**Tuning the mean nearest-neighbour distance of AlGaIn2O6 (P-6m2) by biaxial strain in the (0001) plane**

Using PBEsol in Quantum ESPRESSO 7.5, we search for the biaxial strain in the (0001) plane at which AlGaIn2O6 (P-6m2) has a mean nearest-neighbour distance of 1.961 Å, to within 0.001 Å. Calculations are available only at -2.25, -1.5, -0.75 and 0 %.

At 0 %, the first calculation yields 1.963 Å. The value so far is too high. Since stretching a crystal usually moves its atoms apart, the next run used −0.75 %, which gave 1.961 Å. The target of 1.961 Å is thus met within the tolerance, and the search stops here.